The aim of this search is to find the share of Nb replaced by Ta at which the density of Hf2Nb3CN4 (Cm) reaches 10.636 g/cm³, within 0.200 g/cm³. The question is answered with PBEsol calculations in VASP. Only the settings 0, 33.3, 66.7 and 100 % are available for the runs.

At 33.3 %, the first run gives a value of 11.965 g/cm³. The value lies above the target. Since one run alone does not indicate the direction to take, a second calculation is done at 0 %, which gives 10.627 g/cm³. This is close enough to the target to end the search, which took two runs in total. Between the runs, an interpolation places the exact value of 10.636 g/cm³ at about 0.2 %.